**Setting the minimum direct gap of Li5CuSO2 (P4/mmm) by biaxial strain in the (001) plane**

This section determines the biaxial strain in the (001) plane at which Li5CuSO2 (P4/mmm) has a minimum direct gap of 2.25 eV, within 0.01 eV, using AM05 in ABINIT 10.8.3. Structural relaxation preceded the calculations and was done with PBE. Only the following settings are available for the runs: -1.2, 0, +1.2 and +2.4 %.

A first run at +1.2 % results in 2.30 eV. Too high so far. A single run cannot show the direction, so the next run is at +2.4 %, which gives 2.25 eV. The target of 2.25 eV is met within the tolerance, and no further runs are needed.